## Finding a crystal with a chosen effective hole mass among crystals of space group Imm2

Among 12 crystals of space group Imm2, one with an effective hole mass of 0.291 mₑ (tolerance 0.010 mₑ) is sought. Candidates are calculated one after the other with GLLB-SC in GPAW. The crystal structures used here had been relaxed beforehand with PBEsol. The following table lists the minimum direct gap of each candidate, taken from earlier calculations.

```
candidate	minimum direct gap (eV)
Al2InSb3	1.732
B3P2N	1.446
Al2InP3	2.797
Al2GaAs3	2.563
Ga3SbAsP	0.744
HfSi2GeO8	5.104
Zn2HgSeS2	1.421
Si7Sn3	0.764
Si3GeSn2	0.452
Al2InAs3	2.099
AlIn2AsP2	2.062
Zn2CdSeS2	2.425
```

Among crystals of space group Imm2, a larger minimum direct gap has mostly gone together with a larger effective hole mass in earlier results. The search uses this as a guide. For HfSi2GeO8, the first crystal calculated, the result is 1.893 mₑ. Since the value is too high, the next candidate is Si7Sn3, with a smaller minimum direct gap of 0.764 eV. Its result is 0.178 mₑ. The result lies below the target. We therefore move to a larger minimum direct gap and calculate Zn2HgSeS2 (1.421 eV), which yields 0.289 mₑ. This is the crystal that was looked for, so the search ends here.